For BaSnSO2 (P4/mmm), the task is to find the pressure at which the lattice parameter c comes to 4.9292 Å, give or take 0.0080 Å. The runs were done with PBEsol in VASP 6.6.1. One thing to be aware of is that the setting cannot be varied freely. Runs are possible at 0, 2, 4 and 8 GPa and at no other values.

At 0 GPa, the starting point, the result is 4.9681 Å. The current result is too high, and pressure usually shortens the lattice parameters. Putting those two together, the next setting to try was 4 GPa. It gave 4.8843 Å.

A linear estimate from the last two runs suggests 1.9 GPa. I ran the nearest available setting, 2 GPa, and got 4.9240 Å. Since this is within the tolerance, the search is finished, with three runs in total.